This search looked among 8 crystals that contain thallium for one with a maximum zone-centre phonon frequency without LO shift of 611 cm⁻¹, within 7 cm⁻¹. Candidates were calculated one after another using optB88-vdW in CP2K 2026.2. Known values of mean atomic mass for the candidates are listed below.

```
candidate         mean atomic mass (u)
LaTlTe2 (R-3m)                   149.6
AlTlSeS (R3m)                     85.6
Ti3TlC (Pm-3m)                    72.0
LaTlS2 (R-3m)                    101.9
InTlTe2 (I4/mcm)                 143.6
InTlS2 (I4/mcm)                   95.8
ZnTlAsSe (R3m)                   105.9
InTlSe2 (I4/mcm)                 119.3
```

In earlier results for crystals that contain thallium, those with a higher mean atomic mass mostly had a lower maximum zone-centre phonon frequency without LO shift, and this trend guided the search. InTlSe2 was taken as the first candidate. Its maximum zone-centre phonon frequency without LO shift was 219 cm⁻¹. This was too low, so a crystal with a lower mean atomic mass came next: Ti3TlC, with a mean atomic mass of 72.0 u. It gave 613 cm⁻¹. This crystal satisfied the target within the tolerance, and no further candidates were checked.